Our target is a minimum direct gap of 2.356 eV for AgHgSI (Pmma), within 0.008 eV. We vary the biaxial strain in the (001) plane and calculate each setting with HSE06 in VASP 6.6.1. The structures come from an earlier relaxation with r2SCAN. The answer has to come from a fixed set of settings, because runs are possible only at 0, +0.8, +1.6 and +2.4 %.

Our first setting is 0 %. It gives 2.330 eV. Our first choice is the setting at one end of the range, and the result is too low. Only one side is left to search. We continue with +0.8 %, which gives 2.371 eV. We find no setting within the tolerance. The results for 0 % and +0.8 % enclose the target, 2.356 eV, and +0.8 % lies closest at 2.371 eV. Drawing a straight line between the two, we estimate the target at about +0.51 %.